In this protocol the maximum zone-centre phonon frequency without LO shift of 9 crystals of space group P3m1 is calculated one crystal after the other with r2SCAN in GPAW 26.7.0 until one of them reaches 202.9 cm⁻¹ within 10.0 cm⁻¹.

Values of the bulk modulus from earlier calculations are available for all candidates and are listed below.

| candidate | bulk modulus (GPa) |
|---|---|
| Si5Ge | 93 |
| HgZnTe2 | 43 |
| ZnCdHgS3 | 64 |
| Si5Sn | 82 |
| AlGaInSb3 | 51 |
| Zn2HgTe2S | 50 |
| MgCdHgSe3 | 50 |
| Hg3TeSeS | 47 |
| Cd3HgSeS3 | 58 |

Earlier results for crystals of space group P3m1 show that those with a higher bulk modulus mostly also have a higher maximum zone-centre phonon frequency without LO shift, and this guides the choice of the next candidate.

The calculation for Si5Ge, the first candidate, yields 506.6 cm⁻¹.

Since the result lies above the target, we turn to a crystal with a lower bulk modulus, namely MgCdHgSe3 at 50 GPa. It gives 287.6 cm⁻¹.

Because the last result is too high, we move to HgZnTe2, whose bulk modulus of 43 GPa is lower. The calculation yields 169.7 cm⁻¹.

From the last two results on a straight line, the target lies at about 45 GPa in bulk modulus. The run on Hg3TeSeS (47 GPa) gives 238.5 cm⁻¹.

The search ends here without a match. Judging from the results so far and the rule that guided the selection, the sought crystal should have a bulk modulus between 43 GPa and 47 GPa, yet none of the untried candidates falls within that interval. The closest result was that of HgZnTe2, with 169.7 cm⁻¹.